# Finding the pressure at which BiSbTe3 (P2/m) reaches a target density

At what pressure is the density of BiSbTe3 (P2/m) 7.24 g/cm³, to within 0.02 g/cm³? We find out with r2SCAN+D4 calculations in VASP. Runs are possible only at 0, 0.5, 1 and 1.5 GPa.

Starting at 0 GPa, the calculation returns 6.92 g/cm³. The value so far is too low. Since pressure raises the density, the next run uses 0.5 GPa. It gives 7.05 g/cm³. By a straight line through the two latest runs, the target falls at about 1.23 GPa. The closest setting, 1 GPa, yields 7.15 g/cm³. The linear estimate from the last two runs is about 1.45 GPa. We run at 1.5 GPa, the closest available setting, and get 7.25 g/cm³. This meets the target of 7.24 g/cm³ within the tolerance, and the search stops.